### Search over biaxial strain in the (110) plane for the strain normal to the plane of Cu3N (ReO3 type)

Target for Cu3N (ReO3 type): strain normal to the plane of −1.769 %, tolerance 0.200 %. The setting varied is biaxial strain in the (110) plane. Calculations use PET-OMAD-S+D3(BJ) in UPET. The available settings are -1.6, -0.8, +0.8 and +1.6 %, and no others can be run.

Run 1: −1.6 %, result 1.864 %.

Current result: too high. Because a crystal that is stretched in a plane usually gets thinner across it, +0.8 % is the setting to try next. The run gives −0.879 %.

Drawing a line through the last two results gives about +1.58 %. At +1.6 % the result is −1.741 %.

Close enough to the target of −1.769 %. Search finished.

The table gives all runs described here, in chronological order.

| strain (%) | normal strain (%) |
|---|---|
| −1.6 | 1.864 |
| 0.8 | −0.879 |
| 1.6 | −1.741 |